**Target elastic constant C13 in crystals of three elements**

Which of 12 crystals of three elements has an elastic constant C13 of 166.1 GPa, within 5.0 GPa? We calculate the elastic constant C13 for one candidate at a time with PBEsol in the unnamed plane-wave code.

Earlier calculations give the volume per atom of every candidate. The values are listed below.

```
candidate,structure,volume per atom (Å³)
Cd2HgO3,R-3m,14.9
HfMoSi4,P4/mmm,14.4
Cd3Te2Se,P3m1,32.1
Fe5Ni4Pt,P4/mmm,11.4
Al4GaAs5,I-4,22.8
SrCuN,P6_3/mmc,14.7
Ta2NbN3,P-62c,11.2
Sc2Ni3S2,R-3m,14.5
Ru4Si3Ge,R3,13.2
Ge4Te3Se,R3m,25.3
Al4PN3,P3m1,12.5
GaInSb2,R-3m,25.3
```

In earlier results for crystals of three elements, the volume per atom and the elastic constant C13 mostly move in opposite directions. A larger volume per atom points to a lower elastic constant C13. This guides the search.

The search begins with GaInSb2, which gives 56.6 GPa. This falls short. The next candidate, Ta2NbN3, has a smaller volume per atom of 11.2 Å³. Its result is 164.4 GPa. The search is complete. This is the crystal it was looking for.